Our goal is a density of 4.498 g/cm³, within 0.200 g/cm³, and the candidates are 13 crystals of three elements. Each is calculated separately with PBE+D3(BJ) using GPAW. Below, the candidates are listed together with their mean atomic mass, which is already known.

| candidate | structure | mean atomic mass (u) |
|---|---|---|
| NbSbBr | P3m1 | 98.2 |
| Ta4WS8 | P-3m1 | 89.5 |
| TiTaTe4 | P-3m1 | 123.2 |
| Be2BiI | P3m1 | 88.5 |
| Zr2Br3Cl5 | P1 | 59.9 |
| MgHgI4 | P2_1/m | 122.1 |
| AuBiTe2 | P3m1 | 165.3 |
| Ti2TeSe3 | P3m1 | 76.7 |
| CaMg2Sb2 | P-3m1 | 66.4 |
| Na2ClF | P4/mmm | 25.1 |
| Hf3SeS5 | P31m | 86.1 |
| MgHgI4 | P-4m2 | 122.1 |
| VTeSe | R3m | 85.8 |

Since earlier results for crystals of three elements show that a higher mean atomic mass mostly goes with a higher density, the mean atomic mass of each candidate serves as a guide in choosing which one to try.

1. For the first candidate, Be2BiI, the density is found to be 5.822 g/cm³.
2. Being above the target, the result points toward a lower mean atomic mass, so we calculate CaMg2Sb2 (66.4 u) and find 4.038 g/cm³.
3. A linear estimate from the last two results places the target at a mean atomic mass of roughly 72.1 u. Among those left, Ti2TeSe3, with 76.7 u, is nearest, and its result is 5.737 g/cm³.

At this point the search comes to an end without finding the crystal it was after. Both the guiding rule and the earlier results indicate a mean atomic mass between 66.4 u and 76.7 u, but among the candidates not yet tried there is none whose mean atomic mass lies between these bounds. The closest of the computed values was that of CaMg2Sb2, namely 4.038 g/cm³.